The search concerned 11 crystals that contain sodium. A net spin moment per atom of 0.44 μB, with a tolerance of 0.02 μB, was to be found, and the candidates were calculated one at a time at the PBE level with SIESTA 5.4.2. Values of density of states near the Fermi level from earlier calculations are collected below for all candidates.

| candidate | structure | DOS within 0.2 eV of the Fermi level (states/eV per atom) |
|---|---|---|
| Ba2NaOsO6 | Fm-3m | 0.498 |
| NaVS2 | P-3m1 | 1.091 |
| KNaCo4Se4 | C2/m | 0.772 |
| Ba2NaRuO6 | Fm-3m | 0.503 |
| NaVS2 | R3m | 1.077 |
| NaNbCrS4 | P2/m | 0.270 |
| NaVS2 | R-3m | 1.078 |
| NaVSe2 | R-3m | 1.095 |
| NaLaRu2O6 | P4/mmm | 0.696 |
| NaLaRu2O6 | I-42m | 0.692 |
| NaCrWS4 | P2/m | 0.303 |

For crystals that contain sodium, it was found earlier that the net spin moment per atom is mostly larger where the density of states near the Fermi level is higher. This trend is used in selecting candidates.

The first candidate was Ba2NaOsO6, for which a net spin moment per atom of 0.05 μB was obtained.

Since the last result was too low, a candidate with a higher density of states near the Fermi level was taken. For NaVSe2 (1.095 states/eV per atom), 0.50 μB was obtained.

A linear estimate from the last two results placed the target at a density of states near the Fermi level of about 1.015 states/eV per atom. The nearest candidate left was NaVS2 (R3m) (1.077 states/eV per atom), which gave 0.50 μB.

The value exceeds the target. Accordingly, KNaCo4Se4, whose density of states near the Fermi level is lower at 0.772 states/eV per atom, was calculated next and yielded 0.45 μB.

This crystal is therefore the one that was sought, and the search is ended.